# Search over share of La replaced by Y for a chosen entropy at 298 K of KLaTe2 (R-3m)

This entry records a search over share of La replaced by Y for KLaTe2 (R-3m). The target is an entropy at 298 K of 49.49 J/(K·mol of atoms), within 0.30 J/(K·mol of atoms), and each run is a PET-OMAD-S calculation in UPET 0.3.1. The available runs cover 0, 33.3, 66.7 and 100 % and nothing in between.

The first run, at 100 %, gives 44.37 J/(K·mol of atoms). My first run used a setting at one end of the available range, and the value came out too low. That left only the settings on one side. I ran 66.7 % next, and it gave 46.12 J/(K·mol of atoms). A straight line through the last two runs reaches the target at about 3 %. The nearest setting available is 0 %, which gives 49.56 J/(K·mol of atoms). This lies close enough to the target of 49.49 J/(K·mol of atoms), and I stopped after three runs.